This section reports on a search for the share of Bi replaced by As at which Mg3Bi2 (C2/m) attains a shear modulus of 15.92 GPa, with a tolerance of 0.50 GPa. All runs use PBEsol in VASP. The runs are restricted to 0, 50, 75 and 100 %, and no other settings are available.

The initial run was made at 50 % and produced 18.53 GPa. The result lies above the target. Since one run alone does not indicate the direction of change, a further calculation was performed at 100 %. It gave 25.98 GPa.

The last step went in the wrong direction, so the next run was made on the other side, at 0 %. It gave 15.58 GPa. The search is therefore complete, having required three runs in total.

A summary of every run described above follows, listed in the order in which the runs were completed.

```
share replaced (%),shear modulus (GPa)
50,18.53
100,25.98
0,15.58
```